**Matching a required ionisation energy within films that contain aluminium**

This section searches 16 films that contain aluminium for an ionisation energy of 5.34 eV ± 0.10 eV. Calculations use PBE in VASP 6.6.1, one candidate at a time. The band gap of each candidate is known from earlier calculations:

```
candidate           crystal structure                     film  band gap (eV)
AlBPN(11-20)                     P3m1                    9.5 Å          1.596
YAl2InN4(11-20)                  P3m1                    8.5 Å          1.305
AlCuTe2(110)                    I-42d                    4.3 Å          1.877
TaAlO4(110)                    I4_1md                    9.2 Å          3.019
Al3In2Sb4As(11-20)                R3m                    6.7 Å          0.261
NbAlO4(001)                      C2/m                   18.7 Å          3.215
AlGaO3(0001)                      R-3                    8.9 Å          3.452
ScAlB2N4(010)                       –  10 Å, Sc at the surface          1.416
Al2InP3(010)                        –   12 Å, P at the surface          1.125
Al2Ga3SbAs4(010)                 Imm2                    4.1 Å          1.134
Al2InSbP2(010)                      –  12 Å, Sb at the surface          0.313
YSc2AlIn2N6(110)                    –  10 Å, Al at the surface          0.524
Al3GaSb4(11-20)                   R3m                   11.0 Å          0.570
Al3Ga2Sb3As2(010)                  Cm                    6.4 Å          0.202
AlIn4Sb3As2(11-20)                R3m                    4.5 Å          1.276
YScAlInN4(010)                     Cm                    5.3 Å          0.794
```

Earlier results for films that contain aluminium show that those with a larger band gap mostly have a higher ionisation energy. This guides the choice of candidates. First calculated: NbAlO4(001), with an ionisation energy of 6.84 eV. This is too high, so a crystal with a smaller band gap is next: AlCuTe2(110), with 1.877 eV. It gives 5.50 eV. A straight line through the last two results puts the target at a band gap of about 1.717 eV. Of the candidates left, AlBPN(11-20) comes nearest, at 1.596 eV, and it gives 5.04 eV. No untried candidate has a band gap in the interval from 1.596 eV to 1.877 eV, which is where the results so far and the search rule place the wanted crystal. The search therefore ended without finding it. The closest result was 5.50 eV, obtained for AlCuTe2(110).